Find the pressure at which AlGaIn6N8 (Pm) has a density of 6.943 g/cm³, within 0.020 g/cm³. The runs use PET-MAD-S 1.6 in UPET. The available settings are limited to 0, 3, 6, 9 and 12 GPa.

At 0 GPa, the first run gives 6.485 g/cm³. So far the result is too low, and pressure raises the density. This points to 3 GPa, which gives 6.610 g/cm³.

The last two runs, joined by a straight line, meet the target at about 11.0 GPa. At 12 GPa, the nearest setting, the result is 6.946 g/cm³. The result meets the target 6.943 g/cm³ within the tolerance, so no further run is needed.